# Finding the pressure that gives HfPbSO2 (P4/mmm) the wanted density

Using PET-OMAD-S in UPET 0.3.1, I search for the pressure at which the density of HfPbSO2 (P4/mmm) equals 9.01 g/cm³, within 0.04 g/cm³. The settings at which I am able to carry out runs are 0, 3, 6 and 12 GPa.

A run at 0 GPa comes first, and it yields 8.78 g/cm³.

My result is too low at this point. Since pressure raises the density, the next setting should be 3 GPa. It gives 8.98 g/cm³. The result is close enough to the target, so I end the search after two runs.